At which biaxial strain in the (100) plane does the mean nearest-neighbour distance of MgZn3Cd2O6 (Cm) reach 2.0387 Å, within 0.0010 Å? To answer this, calculations with PBE in VASP are run at several settings. Runs can be made at -2, -1, 0, +1 and +2 %, but not at values in between or beyond these.

We begin at 0 %, where the calculation yields 2.0336 Å.

The result up to this point is too low. It is known that stretching a crystal usually moves its atoms apart, so the setting has to be shifted accordingly, and with +2 % the calculation gives 2.0445 Å.

The linear estimate based on the two most recent runs is about +0.9 %. Since +1 % is the nearest setting available, we calculate there and find 2.0388 Å.

The target is met at +1 %, where the result is 2.0388 Å. This took three runs.